## Finding the strain along [111] under uniaxial stress that gives IrSb3 (Im-3) a set density

r2SCAN calculations in the unnamed plane-wave code are used to find the strain along [111] under uniaxial stress at which IrSb3 (Im-3) has a density of 9.22 g/cm³, to within 0.01 g/cm³. Calculations can be done at -2.4, -1.6, -0.8 and 0 % only.

At 0 % the calculation gives 9.13 g/cm³. So far the result is too low. Because stretching a crystal usually lowers its density, the search moves to −1.6 %. The result there is 9.20 g/cm³.

On a straight line through the last two runs, the target falls at about −2.06 %. The run at −2.4 %, closest to that, gives 9.23 g/cm³. That lies close enough to the target of 9.22 g/cm³, and the search stops here after three runs.